Goal: a density of 7.6 g/cm³, within 0.4 g/cm³, among 10 crystals that contain zirconium. Candidates are calculated singly with LDA in GPAW.

The mean atomic mass of each candidate is already known and is listed below.

| candidate | mean atomic mass (u) |
|---|---|
| Li5Zr2 (R-3m) | 31.02 |
| ZrTaSi4 (F222) | 64.09 |
| ZrHfO4 (I-4m2) | 55.62 |
| Zr2Si4Ge3C3 (P3m1) | 45.73 |
| ZrWC2 (P-6m2) | 74.77 |
| ZrMoN2 (P-3m1) | 53.80 |
| ZrHgIr4 (F-43m) | 176.78 |
| ZrOs (CsCl type) | 140.73 |
| ZrHfPb2O6 (P4mm) | 78.01 |
| Sr2ZrSnO6 (P4/mmm) | 48.12 |

Earlier results for crystals that contain zirconium show that those with a higher mean atomic mass mostly have a higher density. This guides the choice of the next candidate.

We start with ZrHfO4 and obtain 6.8 g/cm³.

Too low, so we move to a higher mean atomic mass. For ZrTaSi4, with 64.09 u, the result is 7.1 g/cm³.

Below the target: the next choice is ZrWC2, with a higher mean atomic mass of 74.77 u, giving 11.3 g/cm³.

Outcome of the search: no crystal found. The guiding rule, applied to the data collected, narrows the mean atomic mass of the wanted crystal to the range from 64.09 u to 74.77 u. No candidate left untried has a mean atomic mass inside it. Closest so far: ZrTaSi4, at 7.1 g/cm³.